We go through 8 crystals of space group Immm one at a time, computing the net spin moment per atom with LDA in SIESTA, until one lands within 0.05 μB of 1.93 μB. The structures come from an earlier relaxation with PBE, a different method from the one used here.

Below, the table gives each candidate with its density of states near the Fermi level from earlier calculations.

```json
[
  {"candidate": "Ti2CrN3", "DOS within 0.2 eV of the Fermi level (states/eV per atom)": 0.378},
  {"candidate": "Ta2CrN3", "DOS within 0.2 eV of the Fermi level (states/eV per atom)": 0.583},
  {"candidate": "Fe2MoB4", "DOS within 0.2 eV of the Fermi level (states/eV per atom)": 0.571},
  {"candidate": "Nb2CrN3", "DOS within 0.2 eV of the Fermi level (states/eV per atom)": 0.576},
  {"candidate": "V2CrN3", "DOS within 0.2 eV of the Fermi level (states/eV per atom)": 0.793},
  {"candidate": "Co3Ir2", "DOS within 0.2 eV of the Fermi level (states/eV per atom)": 1.350},
  {"candidate": "Fe2CoPt", "DOS within 0.2 eV of the Fermi level (states/eV per atom)": 1.051},
  {"candidate": "Fe2Ni3", "DOS within 0.2 eV of the Fermi level (states/eV per atom)": 0.886}
]
```

The choice follows a trend from earlier results: in crystals of space group Immm, the density of states near the Fermi level and net spin moment per atom mostly rise together, so a higher density of states near the Fermi level points to a larger net spin moment per atom.

Fe2Ni3 goes first, with a net spin moment per atom of 1.41 μB. That is too low, so we move to a crystal with a higher density of states near the Fermi level: Fe2CoPt, at 1.051 states/eV per atom. It gives 1.92 μB. Target reached: Fe2CoPt gives 1.92 μB, after two runs.